# Isotropic strain as a handle on the minimum direct gap of C (diamond)

For C (diamond), the task is to tune the isotropic strain until the minimum direct gap is 5.71 eV to within 0.04 eV. The calculations were done with PBE in the unnamed code. We can only run at -5.36, -1.7, 0 and +3.17 %, which means the closest match among those is the best we can report.

First run: +3.17 %, giving 5.33 eV. Since the first run used an extreme setting and its value was too low, the search can only move one way from there. The next run, with −1.7 %, gave 5.72 eV. This one is inside the tolerance, which ends the search.